**The pressure at which CdS (wurtzite) reaches a given density**

This part of the data set asks at which pressure the density of CdS (wurtzite) reaches 4.732 g/cm³, within 0.020 g/cm³. The answer comes from calculations with PET-OMat-S in UPET. The settings covered by the runs are 0, 1, 2 and 4 GPa. No other settings can be checked with this data.

At 0 GPa, the first calculation gives 4.583 g/cm³. So far the value is too low. It is known that pressure raises the density. This points to 2 GPa as the next setting, and the run there gives 4.745 g/cm³. Since this falls within the tolerance, the search is complete. An interpolation between the runs puts the setting for exactly 4.732 g/cm³ at about 1.84 GPa.